Candidates: 15 crystals that contain indium. Target formation energy -0.11 eV/atom ± 0.02 eV/atom. One calculation per candidate, PBE, VASP. Mean nearest-neighbour distance for each candidate, from earlier calculations:

```
candidate             mean nearest-neighbour distance (Å)
Ga5InN6 (Pm)                                         1.98
GaInCu2O5 (P6_3/mmc)                                 1.99
InAg3O2 (Pmma)                                       2.13
In3SbPN (P3m1)                                       2.43
AlIn (Imma)                                          3.12
Ga5In3Sb8 (P3m1)                                     2.74
In2AsP (Pmm2)                                        2.62
In2CuAsS2 (I-4m2)                                    2.47
InSn3 (I4/mmm)                                       3.35
GaIn10Pb (C2)                                        3.29
Ga2In3AsN4 (R3m)                                     2.14
InAg2Sn (P-6m2)                                      2.99
InCu2 (CdI2 type)                                    2.63
AlIn2N3 (P6_3mc)                                     2.03
Al2In2SbAs3 (Fmm2)                                   2.57
```

Previous results for crystals that contain indium: larger mean nearest-neighbour distance, mostly higher formation energy. Used to order the candidates.

Start with Al2In2SbAs3: -0.28 eV/atom.

This is too low, so the next candidate has a larger mean nearest-neighbour distance: Ga5In3Sb8, with 2.74 Å. It gives -0.11 eV/atom.

This crystal fits. No further candidates checked.